### Finding a target maximum zone-centre phonon frequency without LO shift among crystals that contain indium

This entry searches 10 crystals that contain indium for a maximum zone-centre phonon frequency without LO shift of 639.8 cm⁻¹, within 20.0 cm⁻¹. Each candidate is calculated in turn with MACE-MPA-0 in MACE.

Earlier calculations provide these values of the volume per atom:

```json
[
  {"candidate": "AlInCO", "structure": "P6_3mc", "volume per atom (Å³)": 13.0},
  {"candidate": "AlInAs2", "structure": "P-4m2", "volume per atom (Å³)": 26.3},
  {"candidate": "In3Ag3Sb2", "structure": "Pmm2", "volume per atom (Å³)": 26.6},
  {"candidate": "La2InFeO6", "structure": "R-3", "volume per atom (Å³)": 13.4},
  {"candidate": "In4Co3Au", "structure": "P3m1", "volume per atom (Å³)": 18.5},
  {"candidate": "Al3InCd2O8", "structure": "Cm", "volume per atom (Å³)": 11.8},
  {"candidate": "Zr4Hf3In", "structure": "Pmm2", "volume per atom (Å³)": 22.8},
  {"candidate": "In3Rh2", "structure": "P-3m1", "volume per atom (Å³)": 19.9},
  {"candidate": "Al2GaIn4As7", "structure": "R3m", "volume per atom (Å³)": 26.9},
  {"candidate": "In5BN6", "structure": "Pmm2", "volume per atom (Å³)": 14.2}
]
```

Within crystals that contain indium, the maximum zone-centre phonon frequency without LO shift is mostly lower where the volume per atom is larger. Earlier results show this trend. It guides which candidate comes next.

1. The search starts with In3Rh2. The result is 175.0 cm⁻¹.
2. Below the target. The search turns to Al3InCd2O8, whose volume per atom is 11.8 Å³, a smaller value. Its result is 645.6 cm⁻¹.

This crystal is the match. The search took two runs.